Finding the share of Sb replaced by As that gave Al3GaSb4 (Pm) a set transverse speed of sound

Goal: a transverse speed of sound of 2.62 km/s (within 0.03 km/s) for Al3GaSb4 (Pm), to be reached by adjusting the share of Sb replaced by As. All runs used PBEsol in VASP 6.6.1. We could run the calculations at 0, 25, 50, 75 and 100 %, and at no other settings.

First run at 50 %: 2.74 km/s. Too high. With only one point the direction was not known, so a second run followed at 0 %, giving 2.51 km/s. Fitting a straight line to the last two runs gave about 24 %. The closest setting on hand, 25 %, was run next and gave 2.62 km/s. The result lay within the tolerance, so the search stopped there.